# AlInAs2 (P-4m2): minimum direct gap as controlled by pressure

The question addressed here is what pressure gives AlInAs2 (P-4m2) a minimum direct gap of 1.03 eV, to within 0.03 eV. Each step is a calculation with PBEsol, carried out in Quantum ESPRESSO. The available settings are limited to 0, 2, 4, 6 and 8 GPa.

Run 1 is at 4 GPa and gives 0.95 eV.

This is too low, and a single run does not show which direction to take, so a second run is made at 8 GPa. It gives 1.23 eV.

The last two runs, joined by a straight line, point to about 5.1 GPa. Taking the nearest available setting, 6 GPa, gives 1.10 eV.

The settings 4 GPa and 6 GPa are adjacent, and their results bracket 1.03 eV. Neither is close enough, so no setting is accepted. The nearest result is 1.10 eV, from 6 GPa, and a straight line between the two points crosses the target at about 5.1 GPa.